**The maximum zone-centre phonon frequency without LO shift of crystals of two elements and the choice of a crystal**

Calculations with LDA in GPAW, one candidate at a time, are to find which of 9 crystals of two elements has a maximum zone-centre phonon frequency without LO shift of 449.64 cm⁻¹ within 10.00 cm⁻¹. The following table gives, for each candidate, the volume per atom obtained in earlier calculations.

```
candidate          volume per atom (Å³)
Au3N (ReO3 type)                  18.96
BN (P-6m2)                         8.60
VPd (P4/mmm)                      13.28
AgW3 (Fm-3m)                      15.56
ZnN (zinc blende)                 10.97
SrHg (CsCl type)                  28.84
CuPd (CsCl type)                  12.63
AlAg3 (Fm-3m)                     15.74
HfZn (CsCl type)                  16.70
```

Among crystals of two elements, a larger volume per atom has mostly come with a lower maximum zone-centre phonon frequency without LO shift in earlier results, which guides the selection.

The search starts with AgW3, which gives 168.50 cm⁻¹. Since the result is too low, CuPd is taken next, with its smaller volume per atom of 12.63 Å³. It gives 228.94 cm⁻¹. The result is too low, which points to a smaller volume per atom. The next candidate is therefore BN, with a volume per atom of 8.60 Å³, and it gives 1392.60 cm⁻¹. A linear estimate from the last two results places the target near a volume per atom of 11.87 Å³. The closest remaining candidate is ZnN (10.97 Å³), which gives 443.94 cm⁻¹. With this value inside the tolerance, the search is complete after four runs.